## Identifying a crystal of suitable elastic constant C33 among crystals that contain indium

The task is to identify which of 12 crystals that contain indium reaches an elastic constant C33 of 147.6 GPa within 6.0 GPa. Calculations with PBE+D3(BJ) in CP2K 2026.2 treat one candidate at a time. The mean nearest-neighbour distance of the candidates, as obtained in earlier calculations, is summarised in the following table.

```json
[
  {"candidate": "CaIn2Si2 (P4mm)", "mean nearest-neighbour distance (Å)": 2.78},
  {"candidate": "InAlSb2 (I-42d)", "mean nearest-neighbour distance (Å)": 2.71},
  {"candidate": "Al2GaInO6 (R3)", "mean nearest-neighbour distance (Å)": 1.92},
  {"candidate": "GaInSe2 (P6_3mc)", "mean nearest-neighbour distance (Å)": 2.58},
  {"candidate": "InN (wurtzite)", "mean nearest-neighbour distance (Å)": 2.18},
  {"candidate": "AlIn2P3 (I-4m2)", "mean nearest-neighbour distance (Å)": 2.46},
  {"candidate": "InSn (NiAs type)", "mean nearest-neighbour distance (Å)": 3.09},
  {"candidate": "InAlSb2 (P-4m2)", "mean nearest-neighbour distance (Å)": 2.72},
  {"candidate": "In3As2N (I-4m2)", "mean nearest-neighbour distance (Å)": 2.45},
  {"candidate": "In2SeS (P-6m2)", "mean nearest-neighbour distance (Å)": 2.61},
  {"candidate": "InBAs2 (P-4m2)", "mean nearest-neighbour distance (Å)": 2.28},
  {"candidate": "AlInB2Sb4 (P-4m2)", "mean nearest-neighbour distance (Å)": 2.45}
]
```

Within crystals that contain indium, earlier results link a larger mean nearest-neighbour distance to a smaller value of elastic constant C33 in most cases. The candidates are chosen accordingly.

For InAlSb2 (P-4m2), the first candidate, the calculation gives 67.8 GPa. The result lies below the target. The search therefore moves to In3As2N, whose mean nearest-neighbour distance is smaller at 2.45 Å, and obtains 85.5 GPa. Too low a value calls for a smaller mean nearest-neighbour distance, so InBAs2 (2.28 Å) follows. It gives 149.8 GPa. The crystal therefore meets the requirement, and no further candidate is examined.